**Finding the strain along [111] under uniaxial stress at which SiGe (zinc blende) reaches a chosen transverse strain**

This part asks at which strain along [111] under uniaxial stress the transverse strain of SiGe (zinc blende) comes to −0.229 %, with a tolerance of 0.030 %. To answer this, calculations were run with LDA in CP2K. Calculations can only be carried out at the following settings: -2, -1, +1 and +2 %.

Starting at −1 %, the calculated value is 0.165 %. Because a crystal that is stretched in one direction usually shrinks across it, and the value at this point is too high, it makes sense to move to +1 %. This run gave −0.154 %.

Since the last step was in the right direction but too small, the next run is made at +2 %. The value there is −0.298 %. Between +1 % and +2 % there are no further settings to try, and the target of −0.229 % lies between their results without either being within the tolerance. The closest result is −0.298 %, obtained with +2 %. A straight line between the two points crosses the target at about +1.5 %.